Finding the strain along [100] under uniaxial stress that gives Co3Ni4Cu (P4mm) the wanted uniaxial stress

At which strain along [100] under uniaxial stress does the uniaxial stress of Co3Ni4Cu (P4mm) reach 3.4 GPa, within 0.4 GPa? I ran PET-OMat-S calculations in UPET 0.3.1 to find out. The settings we could run are -2, -1, +1 and +2 %. Nothing in between was computed.

The first calculation, at +1 %, gives 2.2 GPa. More stretching needs more tensile stress. Given that the value is too low, +2 % is the sensible next setting, and it gives 4.2 GPa. No setting hits the target. +1 % and +2 % are neighbours and their results bracket 3.4 GPa, yet both fall outside the tolerance. Best of the two is +2 % at 4.2 GPa. Interpolating linearly, the target would be reached near +1.6 %.